A crystal of the required shear modulus among crystals that contain selenium

The exercise asked which of 12 crystals that contain selenium had a shear modulus of 19.0 GPa, within 0.6 GPa. The shear modulus was calculated with PBE+D3(BJ) in the unnamed code, one candidate at a time. The table below lists the volume per atom of each candidate, taken from earlier calculations.

```
candidate	volume per atom (Å³)
ZrTeSe (P3m1)	26.463
Hf2TiSe6 (P-3m1)	23.018
FeSe2 (P6_3/mmc)	18.213
MoTeSe (P-6m2)	21.839
As2Se3 (C2/m)	22.900
HfTaSe4 (P2/m)	22.411
HfTaSe4 (P-6m2)	22.151
ZrHf2Se2S4 (C2/m)	22.707
HfSeS (P3m1)	22.970
GaSe (P6_3/mmc)	24.552
PtSnSe2S2 (C2/m)	22.503
AlGa2Tl3TeSe5 (Cm)	28.359
```

For crystals that contain selenium, earlier results indicated that a larger volume per atom mostly went with a lower shear modulus. We used this to choose among the candidates. The first candidate was PtSnSe2S2, whose shear modulus came out as 23.8 GPa. The last value exceeded the target, so GaSe, with its larger volume per atom of 24.552 Å³, was calculated next, giving 18.8 GPa. This crystal fell within the tolerance, so the search was complete after two runs.